Target: a shear modulus of 184.9 GPa, within 6.0 GPa. The candidates are 10 crystals of space group P-6. Their shear modulus is calculated one by one with PBEsol in the unnamed code.

The formation energy of every candidate is known from earlier calculations. It is listed below.

```
candidate	formation energy (eV/atom)
Ta2VN3	-1.2369
TaWMoP3	-0.7722
TaNbN2	-1.3325
ZrTaVN3	-1.2816
TaMoN2	-0.8965
Ba3Na3Bi2P	-0.7854
NbVN2	-1.2907
TaNbC2	-0.1127
Ca6Ag6SbAsP4	-0.7818
Ta2WN3	-0.9158
```

Earlier results cover crystals of space group P-6. In them, a lower shear modulus usually accompanies a higher formation energy. That trend guides which candidate comes next.

1. First candidate: TaMoN2. The calculation gives 126.1 GPa.
2. The result is too low. Next comes Ta2VN3, with a lower formation energy of -1.2369 eV/atom. Its value is 179.1 GPa.

It matches the target of 184.9 GPa. The search stops after two runs.